### Selecting a crystal from tin-doped crystals by its substitution energy

Among 12 tin-doped crystals, the workflow searches for one with a substitution energy of -0.4 eV within 0.1 eV. The substitution energy is obtained from SevenNet-0 calculations in SevenNet, one candidate at a time. Earlier calculations provide the distance to the site's neighbours for every candidate, as shown in the following table.

| candidate | crystal structure | defect | mean distance to neighbours (Å) |
|---|---|---|---|
| FeCo | CsCl type | Sn-doped, cell of 32 atoms | 2.5666 |
| AlInO3 | R32 | Sn-doped, cell of 40 atoms | 2.1262 |
| AlGa3Sb4 | Amm2 | Sn-doped, cell of 32 atoms | 2.6562 |
| Li3Al2 | R-3m | Sn-doped, +1% biaxial strain in the (0001) plane, cell of 35 atoms | 3.0078 |
| PdSi | P2_13 | Sn-doped, cell of 32 atoms | 3.0580 |
| GaCuO2 | P6_3/mmc | Sn-doped, cell of 32 atoms | 2.0924 |
| Sr2CuAsO6 | Fm-3m | Sn-doped, cell of 40 atoms | 2.0428 |
| InSb | wurtzite | Sn-doped, cell of 36 atoms | 2.8285 |
| YGaO3 | Pnma | Sn-doped, cell of 40 atoms | 2.0863 |
| C | Ia-3 | Sn-doped, cell of 32 atoms | 1.9739 |
| Hf6Ni16Ge7 | Fm-3m | Sn-doped, cell of 29 atoms | 2.5085 |
| Al3InO6 | R3 | Sn-doped, cell of 40 atoms | 2.1386 |

Previous results for tin-doped crystals point to a common trend, in which candidates with a larger distance to the site's neighbours mostly have a lower substitution energy. This trend is used to pick the next candidate.

The first candidate is Sn-doped GaCuO2, with a calculated substitution energy of 1.5 eV. Since the value is too high, a candidate with a larger distance to the site's neighbours is chosen next. This is Sn-doped FeCo, whose distance to the site's neighbours is 2.5666 Å, and its result is 0.9 eV. The last result exceeds the target, so Sn-doped InSb is calculated next, with a larger distance to the site's neighbours of 2.8285 Å. It gives 0.4 eV. Because the value is too high, the search turns to Sn-doped Li3Al2, which has a larger distance to the site's neighbours (3.0078 Å). The calculation gives -0.4 eV. This crystal is the one that was looked for, so the search ends here.